## Among crystals that contain tin: a crystal with a specified volume per atom

Calculations with PBEsol in GPAW are run on one candidate at a time to find which of 11 crystals that contain tin has a volume per atom of 9.34 Å³, within 0.80 Å³. The mean atomic mass of each candidate is already known and is listed below.

| candidate | structure | mean atomic mass (u) |
|---|---|---|
| W3SnC | Pm-3m | 136.4 |
| MnCu2Sn | Ama2 | 75.2 |
| GeSn2C5 | Pmm2 | 46.3 |
| TiSi2Ge4SnO16 | Pmm2 | 32.1 |
| BaSn2AsP | P4mm | 96.1 |
| InCuSn2P4 | I-4 | 67.5 |
| Cu5Sn | R32 | 72.7 |
| Ge3Sn2Se5 | C2/m | 85.0 |
| CsRbSnI2Br4 | I-4m2 | 101.2 |
| In4CuAuSn4 | C2 | 119.5 |
| MnCu2SnSe4 | I-42m | 77.1 |

The choice is guided by earlier results for crystals that contain tin: where the mean atomic mass is higher, the volume per atom is mostly larger too. Starting with MnCu2SnSe4, the calculated volume per atom is 22.96 Å³. As the value is above the target, TiSi2Ge4SnO16 is chosen next for its lower mean atomic mass of 32.1 u. It yields 9.54 Å³. The result is close enough to the target, and the search among crystals stops here.